The task is to find, among 10 crystals of space group Ima2 that contain antimony, a crystal with a lattice parameter c of 12.2913 Å, give or take 0.0400 Å. We compute the candidates one by one with PBEsol in VASP. The mean atomic mass of each candidate is already known:

```
candidate,mean atomic mass (u)
AlInSbAs,85
Al3InSbAs3,68
Al3GaSbAs3,62
Al3BSbAs3,55
Al2SbAs,63
GaInSb2,107
GaInSbAs,95
GaAlSb2,85
InAlSb2,96
Al2SbP,52
```

Earlier results for crystals of space group Ima2 that contain antimony show that a higher mean atomic mass mostly goes with a larger lattice parameter c. This guides the choice.

For Al2SbAs, the first candidate, the lattice parameter c is 11.8510 Å. Since the result is too low, the next candidate has a higher mean atomic mass: AlInSbAs, at 85 u, giving 12.2331 Å. Too low. Next is GaInSbAs, whose mean atomic mass is higher, at 95 u. The result is 12.2676 Å. The result meets the target of 12.2913 Å, so this is our crystal.